Calculations with CHGNet 0.3.0 in the chgnet package are used to identify which of 9 crystals that contain boron reaches a longitudinal speed of sound of 8.0 km/s, within 0.1 km/s. The candidates are treated one at a time. Each candidate's mean atomic mass is known from the outset and appears in the table below.

```
candidate	mean atomic mass (u)
NdRh3B (Pm-3m)	92.76
BAs (zinc blende)	42.87
HfRh3B (Pm-3m)	99.61
Ga2BAs3 (P3m1)	62.50
BP (wurtzite)	20.89
Al2BAs3 (P3m1)	48.26
LaRh3B (Pm-3m)	91.69
CeRh3B (Pm-3m)	91.93
NbB2 (P6/mmm)	38.18
```

For crystals that contain boron, earlier work suggests a general tendency: where the mean atomic mass is higher, the longitudinal speed of sound is mostly lower. The search makes use of this.

The first calculation, for LaRh3B, yields 4.3 km/s.

Since the value is too low, the next candidate should have a lower mean atomic mass. BP, with 20.89 u, gives 8.0 km/s.

This is the crystal the search was meant to find, and it took two runs to reach it.